The aim here is to find the biaxial strain in the (100) plane at which SiO2 (rutile) has a mean nearest-neighbour distance of 1.7492 Å to within 0.0010 Å. We address this with BKS in LAMMPS. Runs are available at -1, -0.5, 0, +0.5 and +1 % and at no other settings.

A first run at 0 % returns 1.7543 Å.

The value so far is too high. Since stretching a crystal usually moves its atoms apart, the next run moved to -0.5 %, which gave 1.7490 Å.

This meets the target of 1.7492 Å within the tolerance, which concludes the search.